The target is a lattice parameter b of 5.6041 Å ± 0.0300 Å for YTaO4 (P2/c). The required share of O replaced by Se is found from PBEsol runs in the unnamed code. The accessible settings are restricted to 0, 3.12, 6.25 and 12.5 %.

The first run, at 12.5 %, gives 6.0571 Å.

The first run, at an extreme setting, gave a value too high, so only settings on one side remain. 3.12 % is next and gives 5.5895 Å.

After two runs, the result at 3.12 %, 5.5895 Å, matches the target.